Target surface energy in films that contain magnesium

We search 14 films that contain magnesium for a surface energy of 0.77 J/m², within 0.05 J/m². One candidate is calculated at a time, with r2SCAN in the unnamed plane-wave code. The table lists the mean nearest-neighbour distance of each candidate from earlier calculations.

\begin{tabular}{lrrr}
\hline
candidate & crystal structure & film & mean nearest-neighbour distance (Å) \\
\hline
MgB2(10-11) & P6/mmm & 8.5 Å & 1.9268 \\
MgZn4S5(11-20) & R3m & 7.8 Å & 2.2855 \\
CaMgGe(110) & half-Heusler & 19.2 Å & 2.8689 \\
MgZn4Te5(11-20) & R3m & 4.3 Å & 2.5934 \\
Mg2SnS3(10-10) & P-3m1 & 13.1 Å & 2.4957 \\
MgCdTe2(11-20) & P3m1 & 6.9 Å & 2.7586 \\
MgIn3(100) & I4/mmm & 11.5 Å & 3.2143 \\
MgZn3O4(11-20) & R3m & 8.1 Å & 1.9147 \\
MgHfIn2O6(11-20) & P-3m1 & 3.5 Å & 2.0272 \\
MgAl2Cu(001) & Cmcm & 7.0 Å & 2.4714 \\
MgNb2S4(001) & Pnnm & 8.4 Å & 2.4306 \\
MgVO3(110) & Cmcm & 18.6 Å & 1.8011 \\
MgSi(010) & P-1 & 17.3 Å & 2.5619 \\
Mg2ZnSi3N6(010) & Cm & 9.2 Å & 1.7601 \\
\hline
\end{tabular}

The search relies on a rule for films that contain magnesium. From earlier results, those with a larger mean nearest-neighbour distance mostly show a lower surface energy.

Candidate 1 is MgIn3(100), with a result of 0.49 J/m². This falls short. The next candidate, CaMgGe(110), has a smaller mean nearest-neighbour distance of 2.8689 Å. Its result is 0.79 J/m². This crystal meets the target of 0.77 J/m². The search ends here.